Finding a wanted mean nearest-neighbour distance among crystals that contain tin

Target: a mean nearest-neighbour distance of 1.674 Å, within 0.030 Å. Candidates: 10 crystals that contain tin. Each is calculated with MACE-MPA-0 in MACE 0.3.16, one at a time.

For each candidate, the mean atomic mass is known in advance. The values are:

| candidate | structure | mean atomic mass (u) |
|---|---|---|
| CuSnO3 | R3c | 46.05 |
| BaSr3Zr2Sn2O12 | I4mm | 50.60 |
| Sn4Se3S5 | Cm | 72.67 |
| ZrSn2PbO6 | Fm-3m | 63.18 |
| ZrHfGeSnO8 | I-4 | 49.09 |
| SnSiO4 | C222_1 | 35.13 |
| CdSnN2 | R3m | 64.78 |
| HfSnO4 | P4/mmm | 60.20 |
| Si3Sn13 | P3m1 | 101.72 |
| NiCu2Sn | Pmmn | 76.12 |

In earlier results for crystals that contain tin, mean atomic mass and mean nearest-neighbour distance mostly rise together. We pick candidates with this in mind.

BaSr3Zr2Sn2O12 is calculated first. The mean nearest-neighbour distance is 2.233 Å. Too high. Next is SnSiO4, whose mean atomic mass is lower at 35.13 u. The result is 1.693 Å. This crystal is the one that was looked for.